### Picking out a crystal of wanted shear modulus from crystals of space group P-4m2

Using MACE 0.3.16 with MACE-MPA-0, we calculate the shear modulus of 14 crystals of space group P-4m2 one at a time, until one reaches 106.5 GPa within 4.0 GPa. Known values of the volume per atom, taken from earlier calculations, are given for all candidates in the table.

```json
[
  {"candidate": "GaInN2", "volume per atom (Å³)": 13.7},
  {"candidate": "FeNi3Pt4", "volume per atom (Å³)": 13.7},
  {"candidate": "Nb3Co8Mo", "volume per atom (Å³)": 12.6},
  {"candidate": "CrFe2Co2Ni7", "volume per atom (Å³)": 11.2},
  {"candidate": "Fe2Ni3Pt3", "volume per atom (Å³)": 13.2},
  {"candidate": "Si3Pb", "volume per atom (Å³)": 25.1},
  {"candidate": "GeSn2C", "volume per atom (Å³)": 22.3},
  {"candidate": "GaAlP2", "volume per atom (Å³)": 20.8},
  {"candidate": "TlCuSe2", "volume per atom (Å³)": 26.6},
  {"candidate": "Mn2TeSe", "volume per atom (Å³)": 29.6},
  {"candidate": "TiAlN2", "volume per atom (Å³)": 11.3},
  {"candidate": "Al3CuP2Te2", "volume per atom (Å³)": 24.2},
  {"candidate": "GaAlN2", "volume per atom (Å³)": 11.2},
  {"candidate": "TlCuO2", "volume per atom (Å³)": 14.7}
]
```

For crystals of space group P-4m2, earlier results mostly pair a larger volume per atom with a lower shear modulus. Candidates are picked with this in mind.

For Nb3Co8Mo, the first candidate, the result is 73.6 GPa. With the result too low, we turn to CrFe2Co2Ni7, which has a smaller volume per atom (11.2 Å³). Result: 107.9 GPa. Target met: CrFe2Co2Ni7 yields 107.9 GPa, using two runs in total.